Search over share of In replaced by Sc for a chosen lattice parameter c of YAl2InN4 (P3m1)

At which share of In replaced by Sc does the lattice parameter c of YAl2InN4 (P3m1) come to 11.0154 Å, within 0.0200 Å? This was determined from PBE calculations in GPAW. The available settings are limited to 0, 33.3, 66.7 and 100 %.

A first calculation was made at 0 %, giving 11.0624 Å. The first run was made at an extreme of the available settings, and its result was too high. Only settings on one side therefore remain, so 66.7 % was tried next. This gave 10.8995 Å. From a straight line through the two most recent results, the target should be met near 19 %. The run was made at 33.3 %, the nearest possible setting, giving 11.0163 Å. That lies within the tolerance, and no further runs were needed.